We look for the thickness of a film with (110) faces that brings the work function of TaVC2 (P4/mmm) to 3.80 eV, with a tolerance of 0.01 eV. Each run uses r2SCAN in the unnamed code. You can run the calculation only at 4.4, 6.5, 8.7 and 10.9 Å.

Run one uses 6.5 Å and returns 3.74 eV.

The value is below the target. A single run gives no direction, so you try 8.7 Å next and get 3.80 eV.

That meets the target within the tolerance. The search ends here, after two runs.